There are 8 crystals that contain tin to choose from. The aim is a minimum direct gap of 1.146 eV, within 0.100 eV. Candidates are calculated one after the other with LDA in VASP. The geometries were not relaxed with the same method. They had been relaxed with r2SCAN in advance.

The mean atomic mass requires no new calculation. The table shows it for every candidate.

```
candidate   structure  mean atomic mass (u)
CdSnO3            R-3                 55.82
Si3Ge2SnN8         C2                 32.88
KLiSn4Br10       I422                 82.49
BaSrZrSnO6      F-43m                 53.09
BaSnS2         P2_1/c                 80.04
SnS2            Fd-3m                 60.94
Sr2HfSnO6        I4/m                 56.84
ZrSnSe4           I-4                 87.64
```

Earlier results suggest a rule that holds for crystals that contain tin. Where the mean atomic mass is higher, the minimum direct gap is mostly smaller. We follow this rule in choosing candidates. The starting candidate is Si3Ge2SnN8. The value obtained is 2.536 eV. Too high. We move to a higher mean atomic mass and select CdSnO3, with 55.82 u. There the value is 1.179 eV. This crystal meets the requirement, and the search ends.